Matching a wanted work function within films with (100) faces

To find which of 15 films with (100) faces reaches a work function of 5.112 eV (within 0.050 eV), I ran PBEsol in VASP on one candidate after another. Here is the mean nearest-neighbour distance for each candidate, taken from earlier calculations:

```
candidate        crystal structure                    film  mean nearest-neighbour distance (Å)
TiAu2(100)                  I4/mmm                   5.1 Å                                 2.69
CoNiB2(100)                   C2/m                   3.6 Å                                 1.95
Fe3NiP2(100)                Pmn2_1                   3.5 Å                                 2.23
MgCuSe2(100)                Pmn2_1                   8.0 Å                                 2.38
Mn2Fe3(100)                   C2/m                  17.2 Å                                 2.38
LaTiSi2(100)                Pmn2_1                   5.6 Å                                 2.60
GaSb(100)                    I-4m2                  16.3 Å                                 2.80
Pt4Si2GeSn(100)                  –  7 Å, Sn at the surface                                 2.43
Al4CuRu(100)                  I422                  11.9 Å                                 2.49
TiSi(100)                     Cmmm                   9.0 Å                                 2.62
TaWN2(100)                    Imm2                   7.2 Å                                 2.12
TiPtSi2(100)                Pmn2_1                   8.0 Å                                 2.49
NiAs2(100)                    Pnnm                  11.8 Å                                 2.29
CoNiSi4(100)                P4/nmm                   7.5 Å                                 2.29
CoNiCu(100)                   Imm2                   6.1 Å                                 2.37
```

Earlier results for films with (100) faces suggest that the work function is mostly smaller when the mean nearest-neighbour distance is larger. That guided my choice.

The first run, on TaWN2(100), gives 4.578 eV.

To bring the value up, CoNiB2(100) is chosen for its smaller mean nearest-neighbour distance (1.95 Å). Result: 5.100 eV.

This is the one, and the search ends here.